The aim is to find the biaxial strain in the (001) plane at which the mean nearest-neighbour distance of Y2AlSi2 (Immm) reaches 2.6791 Å, within 0.0020 Å. This is determined by calculations with PBEsol in VASP 6.6.1. Runs can be carried out at -0.75, 0, +0.75 and +1.5 % only.

At −0.75 %, the starting point, the calculation returns 2.6532 Å. The present value is too low. As stretching a crystal usually moves its atoms apart, the appropriate next setting is +0.75 %. The calculation at this setting gives 2.6792 Å. The result matches the target within the tolerance, and the workflow stops after two runs. Interpolation between the calculated points places the exact value of 2.6791 Å at approximately +0.744 %.